Our aim is to find the biaxial strain in the (0001) plane at which LaLuO3 (P3m1) has a density of 8.133 g/cm³, within 0.009 g/cm³. To this end we carry out a series of MACE-MPA-0 calculations in MACE. Here the choice is limited: a run can be performed at -0.75, 0, +0.75 and +1.5 %, and at no other setting.

At 0 %, the first calculation gives a value of 8.190 g/cm³. To correct a value that is too high, we use the fact that stretching a crystal usually lowers its density. It points to +1.5 % as the next setting, for which we find 8.074 g/cm³.

By a linear estimate from the last two runs, the target should lie at about +0.74 %. The run at +0.75 %, the nearest setting available, gives 8.131 g/cm³. This meets the target of 8.133 g/cm³ within the tolerance, which brings the search to an end.